We searched for the biaxial strain in the (0001) plane that brought the minimum direct gap of Y3AlO6 (R3) to 4.230 eV, within 0.030 eV, using LDA calculations performed with CP2K. Prior to these calculations, the structures were relaxed with PBEsol. The grid of settings comprised -1.6, -0.8, 0, +0.8 and +1.6 % only.

The search began at 0 %, where the value was 4.586 eV. The result exceeded the target. With only one point available, the direction of change was unknown, and a further run at +0.8 % gave 4.397 eV. According to a linear estimate based on the last two runs, the target lay at about +1.51 %. The next run was therefore made at +1.6 %, giving 4.210 eV. With this result inside the tolerance, the search ended.